Tuning the elastic constant C44 of MgTiO3 (R-3) by pressure

The aim is to find the pressure at which the elastic constant C44 of MgTiO3 (R-3) reaches 88.44 GPa, within 0.80 GPa. Calculations with PET-OMAD-S in UPET are used to answer this. Runs can be carried out at 0, 2.5, 5 and 7.5 GPa, and at no other settings.

At 0 GPa, the initial calculation yields 81.70 GPa. Because the opening run at the extreme end of the range already produced a value below the target, the search could move in one direction only. At 2.5 GPa the result was 86.07 GPa. A straight line through the last two runs reaches the target at about 3.9 GPa. The nearest available setting is 5 GPa, which gives 90.12 GPa. The target 88.44 GPa falls between the results for 2.5 GPa and 5 GPa, which are adjacent settings. Both miss the tolerance. Closest: 5 GPa, at 90.12 GPa. A straight line between the two results crosses the target near 4.0 GPa.